A screen of point defects in crystals that contain molybdenum by change in volume per atom

To find a crystal with a change in volume per atom of 5.694 % within 0.200 % among 9 point defects in crystals that contain molybdenum, candidates are calculated one after another with rVV10 in the unnamed code. For each candidate, the distance to the site's neighbours is known from earlier calculations and appears in the following table.

```json
[
  {"candidate": "TiMoSe2S2", "crystal structure": "P3m1", "defect": "F-doped, cell of 24 atoms", "mean distance to neighbours (Å)": 2.30},
  {"candidate": "MoSeS", "crystal structure": "P-6m2", "defect": "As-doped, cell of 24 atoms", "mean distance to neighbours (Å)": 2.59},
  {"candidate": "WMo3Te7Se", "crystal structure": "P3m1", "defect": "As-doped, cell of 48 atoms", "mean distance to neighbours (Å)": 2.57},
  {"candidate": "WMo3Te4S4", "crystal structure": "P3m1", "defect": "P-doped, cell of 48 atoms", "mean distance to neighbours (Å)": 2.48},
  {"candidate": "WMoTe2Se2", "crystal structure": "P3m1", "defect": "Bi-doped, cell of 48 atoms", "mean distance to neighbours (Å)": 2.90},
  {"candidate": "WMoTe2S2", "crystal structure": "P-6m2", "defect": "Cr-doped, −1.6% biaxial strain in the (0001) plane, cell of 24 atoms", "mean distance to neighbours (Å)": 2.40},
  {"candidate": "TaMo4Se10", "crystal structure": "P1", "defect": "Sb-doped, cell of 30 atoms", "mean distance to neighbours (Å)": 2.78},
  {"candidate": "WMo3O12", "crystal structure": "Pm", "defect": "4.17% N", "mean distance to neighbours (Å)": 1.82},
  {"candidate": "MoSe2", "crystal structure": "P6_3/mmc", "defect": "25% Ca", "mean distance to neighbours (Å)": 2.91}
]
```

For point defects in crystals that contain molybdenum, earlier results link a larger distance to the site's neighbours with a larger change in volume per atom in most cases, which indicates where to look next.

First, As-doped WMo3Te7Se is calculated, giving a change in volume per atom of −0.632 %.

Since the result falls short of the target, the next choice is Bi-doped WMoTe2Se2, whose distance to the site's neighbours of 2.90 Å is larger. It yields 1.008 %.

The value is too low, which points to a larger distance to the site's neighbours. The next candidate, MoSe2 with 25% Ca at 2.91 Å, gives 5.638 %.

The search therefore ends here, with this crystal as the one sought.